### Finding the biaxial strain in the (0001) plane at which BN (P6_3/mmc) reaches a target volume per atom

Using Quantum ESPRESSO with rev-vdW-DF2, we search for the biaxial strain in the (0001) plane that gives BN (P6_3/mmc) a volume per atom of 8.509 Å³, accepting any result within 0.050 Å³ of this value. The setup permits computations at -2.4, -1.2, 0, +1.2 and +2.4 %, and no further settings are included in the series.

A first calculation at 0 % gives a value of 8.994 Å³.

As the current result is too high and stretching a crystal usually gives it more volume, the search continues on the side this indicates, with -2.4 %. That run gives 8.533 Å³.

That is close enough to the target, so the search stops at this point, having taken two runs.